Sought here is the thickness of a film with (110) faces that gives Si2N2O (Cmc2_1) a minimum direct gap of 3.78 eV within 0.02 eV. The values come from PBE in Quantum ESPRESSO. Runs are possible only at 4.7, 9.4, 14.2 and 18.9 Å.

Starting at 18.9 Å yields 3.88 eV.
Starting from an extreme setting gave a value that was too high. That leaves settings on one side only, and 9.4 Å comes next, with a result of 3.78 eV.
The target of 3.78 eV is met within the tolerance, and the search is complete after two runs.